Calculations with WC in Quantum ESPRESSO 7.5 are used to determine the strain along [001] under uniaxial stress at which the mean nearest-neighbour distance of NbCrN2 (Pmm2) equals 2.1126 Å, within a tolerance of 0.0008 Å. The setup permits calculations at -1.2, 0, +1.2 and +2.4 %, and no other values can be chosen.

At 0 %, the calculation yields 2.1020 Å. It is known that stretching a crystal usually moves its atoms apart. With the present value too low, the search therefore continues with +1.2 %, and the result is 2.1078 Å. The last two runs suggest, by a linear estimate, a setting of about +2.2 %. The closest one available is +2.4 %, and it yields 2.1122 Å. This result lies within the tolerance of the target, and the search ends here.

The runs described in this section are listed below in chronological order.

```
strain (%)  mean nearest-neighbour distance (Å)
0                                        2.1020
1.2                                      2.1078
2.4                                      2.1122
```